At which pressure does the volume per atom of CoNi4Cu2Pt (P3m1) reach 11.23 Å³, within 0.02 Å³? This is answered by calculations with PBEsol in VASP 6.6.1. For this question, the available settings are 0, 2.5, 5 and 7.5 GPa only.

The first run, at 2.5 GPa, gives 11.35 Å³.

Result so far: too high. Physical basis for the next step: pressure lowers the volume per atom. Next setting: 7.5 GPa, giving 11.11 Å³.

A linear estimate gives about 5.0 GPa. The next run uses the nearest available setting, 5 GPa, and yields 11.22 Å³.

This agrees with the target of 11.23 Å³ to within the tolerance, which ends the search after three runs.